Searching among crystals of three elements for a prescribed band gap

This section follows a search among 11 crystals of three elements for a band gap of 1.75 eV, within 0.20 eV, in which the candidates are calculated one at a time with HSE06@PBE in GPAW. It should be said that the structures were not relaxed in these calculations but had been relaxed beforehand with PBEsol. The mean atomic mass is already known for every candidate and is listed in the table below.

| candidate | structure | mean atomic mass (u) |
|---|---|---|
| Al2SnO5 | Cmcm | 32 |
| LiNbN2 | R-3m | 32 |
| SrAu2O4 | I4_1/a | 78 |
| BaCaO4 | P2_1/c | 40 |
| Li6MgF8 | Fm-3m | 15 |
| AlIn3N4 | Cm | 53 |
| GeSn3O8 | Cmmm | 46 |
| Ga2InP3 | Cm | 58 |
| HfSi2O6 | C222 | 37 |
| Ag3IBr2 | I4/mmm | 102 |
| Si3SnO8 | C2 | 28 |

Earlier results for crystals of three elements show that those with a higher mean atomic mass mostly have a smaller band gap. This guides the choice among the candidates.

A first calculation, for LiNbN2, gives 1.97 eV. Being too high, this points towards a higher mean atomic mass. The candidate BaCaO4, with a mean atomic mass of 40 u, gives 5.03 eV. With BaCaO4 the result moves away from the target rather than towards it. The mean atomic mass is thus not all that matters, though it still guides the further search. Since the result exceeds the target, we turn to a higher mean atomic mass and take SrAu2O4, with 78 u, which gives 3.31 eV. This is too high, so a crystal with a higher mean atomic mass comes next: Ag3IBr2, whose mean atomic mass is 102 u. It gives 1.61 eV. The calculation for Ag3IBr2 gives 1.61 eV, which meets the target, so Ag3IBr2 is the crystal sought.